Searching crystals of three elements for a target minimum direct gap

This search covers 10 crystals of three elements. The goal is a minimum direct gap of 1.417 eV within 0.100 eV, and we calculate candidates one at a time using PBEsol in Quantum ESPRESSO.

Below is the formation energy of each candidate, as found in earlier calculations.

| candidate | structure | formation energy (eV/atom) |
|---|---|---|
| Hf3SiO8 | P2/m | −3.301 |
| Si3GeO8 | R3m | −2.520 |
| Sc5Al3N8 | R-3m | −1.765 |
| Li3BrO | Pm-3m | −1.784 |
| ZrHfO4 | I4_1md | −3.547 |
| Ga2In3P5 | I-4m2 | −0.264 |
| Li2TeO4 | Cmcm | −1.385 |
| Pb5TeS4 | I4/m | −0.492 |
| BPSe4 | I-4 | −0.080 |
| Sc5Al2N7 | C2/m | −1.809 |

For crystals of three elements, earlier calculations suggest that the formation energy and the minimum direct gap tend to move in opposite directions: a higher formation energy mostly means a smaller minimum direct gap. That guides which candidate to try.

1. To start, we calculate Si3GeO8 and get 4.781 eV.
2. The value lies above the target, and BPSe4, whose formation energy of −0.080 eV/atom is higher, is tried next. The result is 1.483 eV.

This crystal meets the requirement, which finishes the search after two runs.